Finding the share of Ta replaced by Fe that gives Ta (bcc) the mean nearest-neighbour distance I want

The question is at which share of Ta replaced by Fe the mean nearest-neighbour distance of Ta (bcc) reaches 2.7283 Å, within 0.0200 Å, and EAM calculations in LAMMPS 22 Jul 2025 are used to find it. Keep in mind that the available settings are limited to 0, 25, 50 and 75 %.

The first run, at 0 %, gives 2.8601 Å. The first run used the setting at the very end of the range, and its result was too high, so the search continued with the settings on the only side left, beginning with 50 %. It gave 2.6199 Å. From a straight line through the last two runs, the target should be met at around 27 %. The closest setting is 25 %, and it gives 2.7364 Å. This is close enough to the target of 2.7283 Å, and the search ends after three runs.